# Screening crystals that contain antimony by bulk modulus

Search among 9 crystals that contain antimony for a bulk modulus of 16.0 GPa, within 0.9 GPa. Each candidate is calculated separately with PET-OMat-S+D3(BJ), using UPET. From earlier calculations, the mean nearest-neighbour distance of every candidate is known. The values are:

```
candidate      structure  mean nearest-neighbour distance (Å)
BaSbBr              Fdd2                               3.1070
Sb6Te7Se2           C2/m                               2.9282
AlGa4Sb5             R3m                               2.6547
Cs5Sr2BiSb2         I4mm                               3.7217
AlGa2In3Sb6         P3m1                               2.7181
MgGeSbAs      I2_12_12_1                               2.5524
BiSb7Te12            R3m                               3.0249
InBi2SbTeSe5          Cm                               2.8182
Al2SbAs             P3m1                               2.5171
```

Earlier results for crystals that contain antimony show that those with a larger mean nearest-neighbour distance mostly have a lower bulk modulus. This guides the choice of the next candidate.

BiSb7Te12 is calculated first and gives 27.8 GPa.

Too high. Next is a crystal with a larger mean nearest-neighbour distance, namely BaSbBr (3.1070 Å), which gives 26.1 GPa.

Fitting a straight line to the last two results gives a mean nearest-neighbour distance of roughly 3.5948 Å. Of those left, Cs5Sr2BiSb2 (3.7217 Å) is nearest, and its value is 15.5 GPa.

This crystal meets the target 16.0 GPa within the tolerance, so it is the one sought. The search ends after three runs.